Which strain along [0001] under uniaxial stress brings the minimum direct gap of TiSi6C7 (R3m) to 0.79 eV, within 0.01 eV, can be answered with GFN1-xTB calculations in tblite, and that is what was done here. The choice is restricted to -1.5, -0.75, 0, +0.75 and +1.5 %, since those are the only settings at which runs can be made.

At −1.5 %, the first result is 0.88 eV. The first run used the setting at the very end of the range, and its result was too high, so the search continued with the settings on the only side left, beginning with −0.75 %. It gave 0.85 eV. From a straight line through the last two runs, the target should be met at around +0.75 %. The closest setting is +0.75 %, and it gives 0.79 eV. That falls within the tolerance, so no further runs are needed.